### Crystals of space group R-3m: screening by maximum zone-centre phonon frequency without LO shift

The aim is to find which of 14 crystals of space group R-3m has a maximum zone-centre phonon frequency without LO shift of 212.5 cm⁻¹, within 20.0 cm⁻¹. The maximum zone-centre phonon frequency without LO shift is calculated for one candidate at a time with PET-OMat-S in UPET. The volume per atom of each candidate, known from earlier calculations, is listed in the following table.

| candidate | volume per atom (Å³) |
|---|---|
| ZrTa2Nb2N5 | 11.164 |
| HgPb3Te4 | 33.831 |
| TiCdN2 | 11.586 |
| HfNb6N7 | 11.162 |
| InBN2 | 9.120 |
| AlCu | 13.613 |
| Sn2TeSe | 30.201 |
| GdIr3 | 17.994 |
| Hf2Ti2CrC5 | 10.808 |
| NiAg | 14.212 |
| Zr6TiN7 | 11.783 |
| ZrAlC2 | 11.510 |
| CoCuSi4 | 13.658 |
| SnC | 16.998 |

Earlier results for crystals of space group R-3m show that a larger volume per atom mostly goes with a lower maximum zone-centre phonon frequency without LO shift. This tendency guided the choice of candidates. The first candidate is SnC, with a calculated maximum zone-centre phonon frequency without LO shift of 805.3 cm⁻¹. The result lies above the target, so HgPb3Te4, whose volume per atom is larger at 33.831 Å³, is calculated next. It yields 110.1 cm⁻¹. From the last two results, a linear estimate gives a volume per atom of roughly 31.352 Å³. The nearest remaining candidate, Sn2TeSe, has 30.201 Å³ and gives 117.5 cm⁻¹. Since the result is too low, GdIr3 is chosen next for its smaller volume per atom of 17.994 Å³. Its calculated value is 226.0 cm⁻¹. As the result lies within the tolerance, the search ended with this crystal.